**Search among crystals that contain tellurium by formation energy**

Sought is the one among 13 crystals that contain tellurium whose formation energy equals -0.297 eV/atom within 0.020 eV/atom. Each candidate is calculated in turn with PET-OMat-S+D3(BJ) using UPET.

The table below lists the volume per atom of each candidate, taken from earlier calculations.

```
candidate	volume per atom (Å³)
TiGeTe6 (C2/m)	28.153
GaSb3Te4Se2 (Pm)	28.091
Ga6In6Te5SeS6 (P31m)	27.589
CdHg4Te5 (I-4m2)	35.087
BiSb3Te3Se3 (Cm)	29.546
Hg4TeSe3 (P-43m)	30.918
LaAgTeSe (R3m)	27.520
Zn3TeSeS (P3m1)	23.354
Cd6TeSe2S3 (P31m)	27.827
GaBiTe2Se (R3m)	27.988
Bi4Sb4TeSe5S6 (Pm)	26.532
In2GeTe (I-42d)	32.877
HgPbTe2 (P-4m2)	41.145
```

Earlier results for crystals that contain tellurium show that those with a larger volume per atom mostly also have a higher formation energy. This guides the choice of candidates. First comes Ga6In6Te5SeS6, whose formation energy comes out as -0.400 eV/atom. This is too low, so a crystal with a larger volume per atom comes next: BiSb3Te3Se3, whose volume per atom is 29.546 Å³. It gives -0.249 eV/atom. From a linear estimate through the last two results, the target lies near a volume per atom of 28.924 Å³. The closest remaining candidate is TiGeTe6, at 28.153 Å³, which gives -0.302 eV/atom. This is the crystal that was looked for, and the search ends here.